### Finding the biaxial strain in the (0001) plane that gives ZrTiSe2S2 (P3m1) a chosen density

The task is to find the biaxial strain in the (0001) plane at which ZrTiSe2S2 (P3m1) has a density of 4.816 g/cm³, within 0.020 g/cm³, using PBE+D3(BJ) in the unnamed code. Calculations are available only at -4.5, -3, -1.5 and 0 %.

The first result, at 0 %, is 4.707 g/cm³. The value so far is too low. Since stretching a crystal usually lowers its density, the next setting is -1.5 %, which gives 4.809 g/cm³. That is close enough to 4.816 g/cm³. The search needed two runs in all.